The task is to identify which of 9 crystals of space group R3 has a band gap of 4.5 eV, within 0.2 eV. The band gap is calculated for one candidate at a time with r2SCAN+rVV10 in VASP 6.6.1. The calculations were performed on structures that had been relaxed beforehand with r2SCAN. The mean atomic mass of each candidate is already known and is listed below.

\begin{tabular}{lr}
\hline
candidate & mean atomic mass (u) \\
\hline
Al3InO6 & 29.18 \\
NaHf2BiO6 & 68.49 \\
Ni3PtSi4 & 60.44 \\
Pd3PtSi4 & 78.34 \\
Co3NiSi4 & 43.48 \\
AlGa3O6 & 33.21 \\
InCuGe2O6 & 41.96 \\
ZnCdSiGeO6 & 37.45 \\
Ru4Si3Ge & 70.15 \\
\hline
\end{tabular}

Earlier results for crystals of space group R3 show that those with a higher mean atomic mass mostly have a smaller band gap. This guides the choice of the next candidate.

The initial candidate is ZnCdSiGeO6, which gives 3.1 eV. With the result too low, a candidate with a lower mean atomic mass is selected, namely Al3InO6 at 29.18 u. It yields 4.4 eV. This crystal matches the target of 4.5 eV within the tolerance. The search ends after two runs.